This section describes a search for the biaxial strain in the (001) plane that brings the volume per atom of CoOsSb4 (P2/m) to 20.79 Å³, with a tolerance of 0.05 Å³. All runs use LDA in VASP. Only the settings -1, 0, +1 and +2 % are available for runs.

The initial setting is +1 %, for which the calculation gives 20.45 Å³.

The next setting is +2 %, since the value so far is too low and stretching a crystal usually gives it more volume. The run with +2 % returns 20.77 Å³. The target is thereby met within the tolerance, so no further runs are made.